This search concerns 12 crystals of space group P-42m, of which one with a mean nearest-neighbour distance within 0.0300 Å of 2.0642 Å is to be found. Each candidate is evaluated separately in VASP with PBE. Known values of the mean atomic mass for all candidates are given in the following table.

```
candidate    mean atomic mass (u)
Zr2HfGeS8                    57.5
AlIn7P8                      67.4
BaNaGaIn2P4                  64.8
Ga4SbAs2P                    72.7
BaLi2I4                      94.1
Zr2HfTiSe8                   86.7
AlGaIn2Sb4                  101.7
ZrHf2NbO8                    55.8
ZrHf2TiO8                    52.0
CaCdHg6S8                   100.8
Sc2CdSe4                     74.0
GeSnC14                      22.5
```

Earlier results for crystals of space group P-42m show that those with a higher mean atomic mass mostly have a larger mean nearest-neighbour distance. This is used to guide the choice of candidates.

1. Ga4SbAs2P was calculated first and yielded 2.4777 Å.
2. As the last result is too high, ZrHf2TiO8, with a lower mean atomic mass (52.0 u), was calculated next and gave 2.0048 Å.
3. Joining the last two results by a straight line, the target corresponds to a mean atomic mass of approximately 54.6 u. The calculation for ZrHf2NbO8, the nearest remaining candidate at 55.8 u, gave 2.0443 Å.

This is within the tolerance of the target, so this crystal is the one sought, and the search was ended after three runs.